Exercise: at which share of Se replaced by S does the density of NbSe2Br2 (C2/m) reach 4.7 g/cm³, within 0.1 g/cm³? Calculations with PBE+D3(BJ) in the unnamed code answer this. The search is restricted to 0, 25, 50, 75 and 100 %, since no other settings can be run.

The first run, at 50 %, gives 4.9 g/cm³. One run above the target fixes no direction, so a second is made at 75 %, giving 4.7 g/cm³. Close enough to 4.7 g/cm³, within the tolerance. Done.